**Crystals that contain lanthanum: search for a crystal with the required volume per atom**

The task was to find which of 13 crystals that contain lanthanum has a volume per atom of 19.7 Å³, within 0.4 Å³. The volume per atom was calculated for one candidate at a time with r2SCAN in VASP 6.6.1.

For all candidates, the mean atomic mass was available beforehand, as listed below.

| candidate | structure | mean atomic mass (u) |
|---|---|---|
| KLaRu2O6 | I-42m | 47.6 |
| NaLaSn2O6 | Imm2 | 49.5 |
| LaNi2P2 | I4/mmm | 63.6 |
| LaZn2 | Imma | 89.9 |
| LaGa2Ni | Cmmm | 84.3 |
| LaTa2AlO8 | C2 | 54.6 |
| La3AgGeS7 | P6_3 | 68.5 |
| LaPtSi | I4_1md | 120.7 |
| La2ScAlO6 | C2/m | 44.6 |
| LaLu4Sc3S12 | Pm | 67.9 |
| KLaRu2O6 | Imm2 | 47.6 |
| LaMgScO4 | Aem2 | 38.9 |
| LaAs | rock salt | 106.9 |

Among crystals that contain lanthanum, earlier data showed mean atomic mass and volume per atom mostly rising together: a higher mean atomic mass usually meant a larger volume per atom. Candidates were picked accordingly.

1. LaNi2P2 was calculated first. Its volume per atom came out at 15.4 Å³.
2. The value was below the target. LaZn2 followed, with a higher mean atomic mass of 89.9 u, and yielded 22.1 Å³.
3. A straight-line estimate through the two latest results pointed to a mean atomic mass near 80.5 u. Among the candidates left, LaGa2Ni (84.3 u) was closest. Its result was 19.7 Å³.

This crystal matched the requirement, and the search ended after three runs.